**The band gap of Mg2Si (antifluorite) as a function of thickness of a film with (111) faces, with a search for a target value**

I look for the thickness of a film with (111) faces at which the band gap of Mg2Si (antifluorite) comes to 0.316 eV, within 0.020 eV, using PBEsol in VASP. Runs were possible only at 7.3, 11, 14.6 and 18.3 Å, so the answer is limited to these settings.

My first run is at 14.6 Å and yields 0.376 eV. Too high so far. Since a single run does not fix the direction, I run at 18.3 Å as well and get 0.315 eV. This falls within the tolerance, so I ended the search.